We run GPAW with PBEsol at several values of the biaxial strain in the (001) plane until the maximum zone-centre phonon frequency without LO shift of Ga (Cmce) lies within 0.6 cm⁻¹ of 246.3 cm⁻¹. We restrict the calculations to the settings -4.5, -3, -1.5 and 0 %, since the setup admits no others.

At 0 %, the first calculation yields 239.7 cm⁻¹.

The first run uses the outermost setting and returns a value that is too low, so every remaining candidate lies on one side of it. The next run uses -1.5 % and gives 246.3 cm⁻¹. That meets the tolerance, so no further run is needed.